Search for the biaxial strain in the (001) plane that gives Ba2YCu3O8 (P4/mmm) a target mean nearest-neighbour distance

The search concerns Ba2YCu3O8 (P4/mmm): which biaxial strain in the (001) plane gives a mean nearest-neighbour distance of 2.117 Å, within 0.002 Å? It is carried out with PET-OMat-S in UPET. Runs can be performed at the following settings only: -1, 0, +1 and +2 %.

The first run is made at 0 %. Result: 2.130 Å. So far the result is too high. It is known that stretching a crystal usually moves its atoms apart. The next setting was therefore −1 %, which gave 2.116 Å. This result lies within the tolerance, so no further runs are needed. Total: two runs.